Among 8 crystals that contain indium, which one has a minimum direct gap of 1.26 eV, within 0.07 eV? I find out with sX-LDA calculations in VASP, one crystal at a time. Before these calculations, I relaxed the crystal structures with a different method, HSE06. Below is the mean atomic mass of all candidates, known before the search.

```
candidate           mean atomic mass (u)
Li2ScInS4 (P222_1)                 37.74
ScInAu2S4 (P222_1)                 85.24
In2CdSiO6 (R-3)                    46.61
In2S3 (R-3c)                       65.16
ScInAg2S4 (P222_1)                 62.97
Sc2In2P3F3 (C2)                    46.95
ScInCu2S4 (P222_1)                 51.89
Ga2In3P5 (I-4m2)                   63.88
```

I choose the candidates using a trend from earlier results: among crystals that contain indium, the minimum direct gap is mostly smaller where the mean atomic mass is higher.

For ScInAg2S4, the first candidate, I get a minimum direct gap of 2.31 eV. The result is above the target. I therefore choose In2S3, with a higher mean atomic mass of 65.16 u, and get 1.25 eV. This is the crystal I was after, which ends the search.